Among 12 films with (001) faces that contain oxygen, the target is a minimum direct gap of 2.18 eV to within 0.10 eV. Calculations use PBEsol in GPAW and treat one candidate at a time. Earlier calculations give the mean nearest-neighbour distance of each candidate, listed below.

| candidate | crystal structure | film | mean nearest-neighbour distance (Å) |
|---|---|---|---|
| SnO2(001) | Pbcn | 10.5 Å | 2.019 |
| Al4SiO8(001) | C2/m | 14.8 Å | 1.776 |
| Sr2TiO4(001) | I4/mmm | 18.8 Å | 2.115 |
| MgSn2O5(001) | Cmcm | 15.3 Å | 1.999 |
| AlPO4(001) | P2_1 | 4.5 Å | 1.578 |
| MgO(001) | rock salt | 8.4 Å | 2.101 |
| Sr2PdO3(001) | Immm | 12.7 Å | 2.170 |
| HfTiO4(001) | P2_1 | 5.1 Å | 1.890 |
| TaAlTeO3(001) | – | 10 Å, Te at the surface | 2.017 |
| ZrO2(001) | P4_2/mnm | 8.1 Å | 1.998 |
| Sc2TaNbO8(001) | Immm | 10.3 Å | 1.969 |
| ZrSiO4(001) | I4_1/a | 5.2 Å | 1.738 |

Earlier results show a trend for films with (001) faces that contain oxygen. Those whose mean nearest-neighbour distance is larger mostly have a smaller minimum direct gap, and this guides the selection.

Candidate 1, ZrO2(001), yields 3.02 eV.

To bring the value down, MgO(001) is chosen for its larger mean nearest-neighbour distance of 2.101 Å. It yields 3.63 eV.

Against expectation, MgO(001) moves the result away from the target. The mean nearest-neighbour distance is therefore not the only factor, and further candidates follow. Since the value is above the target, the next candidate has a larger mean nearest-neighbour distance: Sr2PdO3(001) at 2.170 Å, giving 0.47 eV.

From a straight line through the last two points, the target lies at a mean nearest-neighbour distance of about 2.133 Å, so Sr2TiO4(001), the nearest remaining candidate at 2.115 Å, is next and gives 2.13 eV.

This crystal fits the requirement within the tolerance, which completes the search after four runs.